Aim: find which of 13 crystals that contain germanium has a band gap of 2.4 eV, within 0.2 eV. The band gap is calculated with HSE06 in VASP 6.6.1, one candidate at a time. The structures used here come from a relaxation with PBEsol. That step came first. The table gives the known mean atomic mass of each candidate.

```
candidate              mean atomic mass (u)
Ca3GeO (Imma)                            42
ZnCu2GeSe4 (I-4)                         73
SiGe2SnO8 (P1)                           35
HfGeO4 (I-4m2)                           53
Ru3WGe4 (R3)                             97
Ge3PbSe4 (Cm)                            93
Ge5Sn3 (Pm)                              90
MgAg2GeS4 (I-4)                          55
Ge2SnSe3 (P3m1)                          83
ZnCu2GeTe4 (I-4)                         97
GeSnTe2 (Fd-3m)                         112
HfNiGe (half-Heusler)                   103
Sc2GeTe2Se2 (C2)                         82
```

Earlier results for crystals that contain germanium show a trend. Those with a higher mean atomic mass mostly have a smaller band gap. This guides the choice of candidates.

Start with ZnCu2GeTe4. The run gives 0.5 eV. The result is too low. Next is a crystal with a lower mean atomic mass: ZnCu2GeSe4, with 73 u. It gives 1.0 eV. Below the target. Next candidate: HfGeO4, with a lower mean atomic mass of 53 u. Result: 4.8 eV. Above the target. Next candidate: MgAg2GeS4, with a higher mean atomic mass of 55 u. Result: 2.4 eV. This is the crystal we were looking for. No further candidate is needed.